Target density in crystals of four elements: candidate search

Target: a density of 8.986 g/cm³, within 0.200 g/cm³, among 11 crystals of four elements. Candidates are calculated one at a time with r2SCAN in VASP. For each candidate the mean atomic mass is known in advance:

<table>
<tr><th>candidate</th><th>structure</th><th>mean atomic mass (u)</th></tr>
<tr><td>LuY2AlN</td><td>P4/mmm</td><td>79</td></tr>
<tr><td>CsYHgSe3</td><td>Cmcm</td><td>110</td></tr>
<tr><td>GaCuSeS</td><td>P-4</td><td>61</td></tr>
<tr><td>HfTi2Pb3O9</td><td>P-3m1</td><td>69</td></tr>
<tr><td>Ta2Mo2CN</td><td>P2/m</td><td>97</td></tr>
<tr><td>NbCrSi3C5</td><td>P3m1</td><td>29</td></tr>
<tr><td>Sn2PbTe2Se</td><td>P3m1</td><td>130</td></tr>
<tr><td>ZrTi2VSi8</td><td>Amm2</td><td>39</td></tr>
<tr><td>GaSnPbH</td><td>P3m1</td><td>99</td></tr>
<tr><td>NbVSi3C5</td><td>P3m1</td><td>29</td></tr>
<tr><td>Y2ScInN4</td><td>P4mm</td><td>49</td></tr>
</table>

Guide for the choice: in earlier results on crystals of four elements, those with a higher mean atomic mass mostly had a higher density.

Starting with Y2ScInN4, the calculation gives 6.068 g/cm³. That is too low. Next comes a crystal with a higher mean atomic mass: Ta2Mo2CN, at 97 u. It gives 12.339 g/cm³. Linear estimate: target at mean atomic mass ≈ 71 u. The closest remaining candidate, HfTi2Pb3O9 at 69 u, gives 8.946 g/cm³. With a target of 8.986 g/cm³, this crystal meets the criterion, and no further crystals are needed.